### Selection from crystals that contain boron by effective electron mass

Among 10 crystals that contain boron, a crystal with an effective electron mass of 0.33 mₑ, within 0.03 mₑ, is sought. Each candidate is calculated in turn with r2SCAN using VASP.

Values of band gap for all candidates are available from previous calculations:

| candidate | band gap (eV) |
|---|---|
| Al2PbB2O7 (R32) | 4.98 |
| Ga5B2N7 (R3m) | 2.86 |
| GaBN2 (P-4m2) | 3.61 |
| B3PN2 (Imm2) | 1.04 |
| Al3In2BN6 (Cm) | 2.02 |
| Al2In4B2SbAs7 (Amm2) | 0.47 |
| Sc2AlB5N8 (Cm) | 2.38 |
| GaBP2 (R3m) | 0.72 |
| Al5B2N7 (R3m) | 3.59 |
| In5B2N7 (R3m) | 0.37 |

Among crystals that contain boron, those with a larger band gap have mostly had a larger effective electron mass in earlier results, and the search uses this as a guide.

The first candidate is Al2PbB2O7, with a calculated effective electron mass of 1.66 mₑ. This is above the target, so the next candidate has a smaller band gap: GaBP2, with a band gap of 0.72 eV. It gives 0.31 mₑ. This lies inside the tolerance, which identifies this crystal as the one sought.